## Crystals of the Cu3Au type that contain mercury: selection by formation energy

The aim is to find, among 10 crystals of the Cu3Au type that contain mercury, one with a formation energy of 0.23 eV/atom to within 0.03 eV/atom. Candidates are calculated one after another using PBEsol in VASP.

Each candidate's volume per atom, from earlier calculations, appears in the table below.

```
candidate  volume per atom (Å³)
CuHg3                     19.20
ZrHg3                     20.87
NiHg3                     18.14
LaHg3                     25.53
ZnHg3                     20.98
BaHg3                     29.23
AuHg3                     20.64
NaHg3                     23.25
TaHg3                     19.42
HgPt3                     16.09
```

Among crystals of the Cu3Au type that contain mercury, a larger volume per atom has mostly gone with a lower formation energy in earlier results. The choice of candidate follows this.

The search starts with AuHg3, whose formation energy is found to be 0.10 eV/atom. Since the result falls short of the target, the next candidate is CuHg3, with a smaller volume per atom of 19.20 Å³. Its result is 0.19 eV/atom. The last two results, on a straight line, point to a volume per atom near 18.56 Å³. Among the candidates not yet calculated, NiHg3 (18.14 Å³) lies nearest and gives 0.24 eV/atom. With this value inside the tolerance, the search is complete after three runs.